Using SevenNet-l3i5 in SevenNet, we calculate the lattice parameter c of CrB (I4_1/amd) at several settings of the pressure, looking for the one that gives 15.5243 Å within 0.0100 Å. Runs are available at 0, 5, 10 and 15 GPa and at no other settings.

We start at 0 GPa and get 15.6722 Å.

A value that is too high can be corrected with some basic physics: pressure usually shortens the lattice parameters. So we move to 10 GPa. This gives 15.5186 Å.

That is within the tolerance, and no further runs are needed.